Finding the biaxial strain in the (001) plane at which Sc3Co2Ge3 (Cmcm) has the density we want

Take Sc3Co2Ge3 (Cmcm). We change its biaxial strain in the (001) plane until the density is 6.269 g/cm³, within 0.010 g/cm³. The calculations are PBEsol, done in Quantum ESPRESSO. There are runs at -2, -1, 0, +1 and +2 %. Those are the only settings we can use.

We start at 0 %. The result is 6.131 g/cm³. The value came out too low. What we know is that stretching a crystal usually lowers its density. So -1 % is the sensible next step. It gives 6.201 g/cm³. The last two runs define a straight line. That line reaches the target around -2.0 %. So we go to -2 %, which gives 6.268 g/cm³. That result falls inside the tolerance. The search ends here, with three runs in total.

This table puts every run from the text in one place. It keeps the order in which they ran.

```
strain (%)  density (g/cm³)
0                     6.131
-1                    6.201
-2                    6.268
```